## Choosing the strain along [001] under uniaxial stress at which VWN2 (Amm2) attains a required density

For VWN2 (Amm2), which strain along [001] under uniaxial stress gives a density of 11.546 g/cm³, within 0.010 g/cm³? We answer this with calculations in UPET, using PET-MAD-S 1.6. The choice of settings is limited to -1.5, 0, +1.5 and +3 %, and no further values can be calculated.

Starting at 0 %, we obtain 11.635 g/cm³. As things stand the result is too high. We know that stretching a crystal usually lowers its density, and this points towards +3 %. That setting gives 11.448 g/cm³. A straight line through the last two runs reaches the target at about +1.4 %. The nearest available setting is +1.5 %, which gives 11.540 g/cm³. This is within the tolerance of the target, and the search is complete.